We look for the pressure that brings the volume per atom of LuTaO4 (P-4m2) to 10.307 Å³, within 0.050 Å³, using PET-OMAD-S calculations in UPET. We can compute the crystal only at 0, 5, 10 and 15 GPa.

A first calculation at 0 GPa yields 11.086 Å³.

The value so far is too high. Since pressure lowers the volume per atom, the next run moves to 10 GPa, which gives 10.338 Å³. This one is within the tolerance, and the search finishes.